**Solution: picking one of the crystals that contain selenium with a set band gap**

The task is to find, among 8 crystals that contain selenium, one with a band gap of 2.23 eV within 0.09 eV. Each candidate is calculated in turn with HISS in the unnamed code. The crystal structures were relaxed beforehand with another method, HSE06+D3. Already available for every candidate is its mean atomic mass:

| candidate | mean atomic mass (u) |
|---|---|
| H4SeCN2 (Pmc2_1) | 15 |
| H27SeC17 (P-1) | 7 |
| GaSe (R3m) | 74 |
| Se2C (rutile) | 57 |
| WSe2 (P6_3/mmc) | 114 |
| SeCO (R3m) | 36 |
| H4SeC7 (Pbca) | 14 |
| Se2C (P4_2/mnm) | 57 |

Among crystals that contain selenium, a higher mean atomic mass has mostly gone with a smaller band gap in earlier results, so the search uses this as a guide.

The first candidate is H4SeCN2, with a band gap of 4.46 eV.

Above the target: a higher mean atomic mass is needed, and GaSe, at 74 u, gives 2.28 eV.

The search therefore ends here, after two runs, with the crystal that reaches 2.23 eV.